Here, SevenNet-l3i5 calculations in SevenNet locate the biaxial strain in the (001) plane that gives ErZnPb (half-Heusler) an in-plane stress of 2.8 GPa to within 0.3 GPa. Only the settings -3, -1.5, +1.5 and +3 % are available for this search.

The first run, at -1.5 %, gives -1.8 GPa. The value so far is too low. Since more stretching needs more tensile stress, the search moves to +1.5 %, which gives 1.5 GPa. A linear estimate from the last two runs puts the target near +2.7 %. The run at +3 %, the closest setting available, gives 2.8 GPa. This lies within the tolerance, so the search stops here.

All runs appear below in the sequence in which they were carried out.

<table>
<tr><th>strain (%)</th><th>in-plane stress (GPa)</th></tr>
<tr><td>-1.5</td><td>-1.8</td></tr>
<tr><td>1.5</td><td>1.5</td></tr>
<tr><td>3</td><td>2.8</td></tr>
</table>